The task is to find, among 11 crystals of space group Cmcm, one whose entropy at 298 K is 34.48 J/(K·mol of atoms) within 1.00 J/(K·mol of atoms). The entropy at 298 K comes from PBEsol calculations in VASP, run for one candidate at a time.

The table lists the volume per atom for each candidate, as obtained in earlier calculations.

```
candidate  volume per atom (Å³)
YSi                       21.06
VInO4                     13.60
K2AgP                     27.40
VGaO4                     11.53
AlMoB                     11.48
HfSi2                     15.89
ScVO4                     12.97
HfAl                      18.49
InI                       34.66
SrSn                      33.68
VAlO4                     10.80
```

Among crystals of space group Cmcm, a larger volume per atom has mostly gone with a higher entropy at 298 K in earlier results, so the next candidate is chosen accordingly.

First up is SrSn. Its entropy at 298 K comes out at 46.10 J/(K·mol of atoms). The last result lies above the target. Going to a smaller volume per atom, the choice is K2AgP with 27.40 Å³, giving 40.84 J/(K·mol of atoms). A linear estimate from the last two points places the target near a volume per atom of 19.81 Å³. The nearest candidate left is YSi (21.06 Å³), which gives 27.98 J/(K·mol of atoms). The closest we got was 40.84 J/(K·mol of atoms) for K2AgP. Based on the computed values and the rule the search followed, the volume per atom we are looking for should lie between 21.06 Å³ and 27.40 Å³. There is no untried candidate in that range, so the search stops here.